I want to find the biaxial strain in its plane at which ZrPtSe2S2 (single layer) has a band gap of 0.66 eV, to within 0.01 eV. The runs use PBEsol in FLEUR MaX-R8.1. All structures had first been relaxed using r2SCAN. For reference, the settings that can be run are -0.75, 0, +0.75 and +1.5 %. Values in between cannot be computed directly.

Starting at +0.75 %, the calculation gives 0.68 eV. Too high so far. Since a single run gives no direction, a second one follows at -0.75 %, with 0.61 eV. Linearly, the last two runs point to about +0.32 %. The run at 0 %, as close as the settings allow, gives 0.65 eV. This lies within the tolerance of the target, so the search ends here.